Among 13 films that contain tungsten, the aim is a surface energy of 0.8 J/m² within 0.1 J/m². Candidates are calculated one after another with PBE in CP2K. From earlier calculations, the mean nearest-neighbour distance of every candidate is already known, as listed below.

```
candidate       crystal structure    film  mean nearest-neighbour distance (Å)
CaWO4(001)                 I4_1/a  11.5 Å                               1.8970
NiW2(100)                  I4/mmm   8.0 Å                               2.5791
WSiGe(001)                   Cmcm  11.5 Å                               2.5688
W3Mo2Si10(010)               Fmmm   7.9 Å                               2.5511
NbW2(001)                  I4/mmm   4.8 Å                               2.6746
TaWSi4(010)                  Cmmm  11.9 Å                               2.5805
WP2(010)                   Cmc2_1  22.2 Å                               2.2858
W2Mo(001)                    Fmmm  20.2 Å                               2.7117
WGe2(001)                  I4/mmm   4.1 Å                               2.6874
TiIr2WO8(001)                Immm   9.8 Å                               1.9527
WMo2(010)                    Fmmm   6.7 Å                               2.6829
WO2(110)                 P4_2/mnm   7.0 Å                               1.9469
V2WGe6(001)                  C222   6.6 Å                               2.5690
```

Among films that contain tungsten, a larger mean nearest-neighbour distance has mostly gone with a higher surface energy in earlier results, and the search uses this as a guide. The search begins with WMo2(010), which gives 3.0 J/m². This is too high, so a crystal with a smaller mean nearest-neighbour distance comes next: TiIr2WO8(001), whose mean nearest-neighbour distance is 1.9527 Å. It gives 0.8 J/m². That is close enough to 0.8 J/m², so the search stops after two runs.